## Finding the biaxial strain in the (001) plane that gives Ta2Nb3C2N3 (Amm2) a chosen mean nearest-neighbour distance

The task is to find the biaxial strain in the (001) plane at which Ta2Nb3C2N3 (Amm2) has a mean nearest-neighbour distance of 2.2324 Å, to within 0.0010 Å. The calculations use PBEsol in VASP. Only the following settings are available for runs: 0, +1.2, +2.4 and +3.6 %.

The run at 0 % comes first and gives 2.2232 Å.
Because stretching a crystal usually moves its atoms apart, a result that is too low points toward +2.4 %. Running at +2.4 %, we obtain 2.2383 Å.
The linear estimate from the last two runs is about +1.5 %. The nearest setting we can use is +1.2 %, and it yields 2.2318 Å.
This result is close enough to the target of 2.2324 Å, and we stop here after three runs.